The aim is to find the biaxial strain in the (0001) plane at which the volume per atom of VCr3Si4 (R3) comes to 12.11 Å³, within 0.02 Å³. Calculations with PBEsol in GPAW are used for this. Runs may be made at 0, +0.8, +1.6 and +2.4 %. No other settings are possible.

The search begins at +0.8 %, with a result of 12.24 Å³. It is known that stretching a crystal usually gives it more volume. With the current value too high, this points to 0 % as the next setting, which gives 12.11 Å³. This is within the tolerance, and the search ends here.